This search looks for a crystal with a minimum direct gap of 0.51 eV, within 0.04 eV, among 13 films that contain tellurium. Each candidate is calculated separately with LDA as implemented in GPAW 26.7.0.

Earlier calculations give the following values of mean nearest-neighbour distance for the candidates.

```
candidate,crystal structure,film,mean nearest-neighbour distance (Å)
Bi3SbTe5Se(010),Cm,4.3 Å,2.76
Hg2TeS(11-20),R3m,4.3 Å,2.52
Pb2TeSe(11-20),R-3m,8.8 Å,2.87
ScIn3Te4(100),I-42m,12.4 Å,2.92
SnPb2TeSe2(110),I4/mmm,9.2 Å,2.95
ZnHg4Te5(100),Imm2,4.5 Å,2.64
Sc2GeTe3Se(010),Imm2,5.7 Å,2.67
Cd3Te2Se(11-20),P3m1,8.9 Å,2.64
Cd2TeSe(11-20),P3m1,8.8 Å,2.60
Pb3TeSeS(11-20),P3m1,8.6 Å,2.79
InTlTe2(101),I4/mcm,10.7 Å,2.87
GaAuTe2(11-20),P3m1,4.4 Å,2.57
Hg2TeSe(11-20),P3m1,6.6 Å,2.62
```

Earlier results show that for films that contain tellurium the minimum direct gap is mostly smaller when the mean nearest-neighbour distance is larger. The choice of candidates follows this trend. Hg2TeSe(11-20) is calculated first. Its minimum direct gap is 1.04 eV. This is above the target, so a crystal with a larger mean nearest-neighbour distance is taken next: Pb3TeSeS(11-20), with a mean nearest-neighbour distance of 2.79 Å. It gives 0.99 eV. Since the value exceeds the target, the search moves to a larger mean nearest-neighbour distance and takes SnPb2TeSe2(110) (2.95 Å). Its result is 0.20 eV. With the value too low, the next choice is Pb2TeSe(11-20), whose mean nearest-neighbour distance of 2.87 Å is smaller. The calculation gives 0.82 eV. A straight line through the last two results places the target at a mean nearest-neighbour distance of about 2.91 Å. Of the remaining candidates, ScIn3Te4(100) comes closest, at 2.92 Å, and gives 0.52 eV. With this result the target of 0.51 eV is met within the tolerance, and the search among the crystals ends here.